The task is to find the thickness of a hydrogen-capped film with (110) faces that brings the minimum direct gap of SiC (zinc blende) to 4.1 eV. A deviation of up to 0.1 eV is accepted. We use GLLB-SC in GPAW 26.7.0. These calculations start from structures relaxed beforehand with r2SCAN. We can compute results at 6.2, 9.2, 12.3 and 15.4 Å, and at no other setting.

First, a run at 12.3 Å. It gives 3.2 eV.

The value is too low. A single run gives no direction, so we try 6.2 Å. The result is 4.1 eV. The result lies within the tolerance. No further runs are needed.